**Finding a crystal with a chosen band gap among crystals that contain phosphorus**

The target is a band gap of 0.689 eV, within 0.100 eV, among 9 crystals that contain phosphorus. Calculations with PBE in PySCF were done for one candidate at a time. Before these calculations, the structures were relaxed using a different method, PBEsol. The mean atomic mass of each candidate is already known and is listed in the table below.

| candidate | mean atomic mass (u) |
|---|---|
| InBSbP (P3m1) | 70 |
| Al3AsP2 (Cc) | 36 |
| In2SbP (R3m) | 96 |
| Al6Sb3As2P (Cm) | 59 |
| AlIn3AsP3 (Aem2) | 67 |
| Li5PS4Cl2 (Amm2) | 22 |
| TaNb3As2P2 (Cm) | 84 |
| LuPO4 (P6_222) | 45 |
| AlIn2SbP2 (P3m1) | 73 |

Earlier results for crystals that contain phosphorus show that those with a higher mean atomic mass mostly have a smaller band gap, and this was used to guide the choice of candidates. First, TaNb3As2P2 was calculated, and the result is 0.000 eV. As this is too low, a crystal with a lower mean atomic mass was needed, and InBSbP, at 70 u, gives 0.276 eV. Based on a straight line through the last two results, the mean atomic mass needed is about 49 u. The closest remaining candidate is LuPO4 (45 u), giving 5.545 eV. The last two results give a linear estimate of about 68 u for the mean atomic mass. Among those left, AlIn3AsP3 comes nearest at 67 u, and its result is 0.880 eV. The closest result obtained was 0.880 eV, for AlIn3AsP3. According to the trend in the results and the guiding rule, a mean atomic mass between 67 u and 70 u would be needed, but no candidate left to try had a value in that range, and so the search was brought to an end at this point.